At which share of As replaced by P does the volume per atom of Ga3SbAs2 (Imm2) come to 24.554 Å³, within 0.100 Å³? Calculations with PBEsol+D3 in SIESTA give the answer. Calculations are available only at the following settings: 0, 25, 50, 75 and 100 %.

The search begins with a run at 75 %. The result is 23.090 Å³. This value is too low. With only one run we cannot tell in which direction to move, so we try 100 % next and get 22.617 Å³.

The last step went the wrong way, so the next run is at 25 %, on the other side. It gives 24.089 Å³. A straight line through the two latest points meets the target at roughly 1 %, so the next run is at the nearest available setting, 0 %. It yields 24.610 Å³. With this result the target of 24.554 Å³ is met, and the search ends.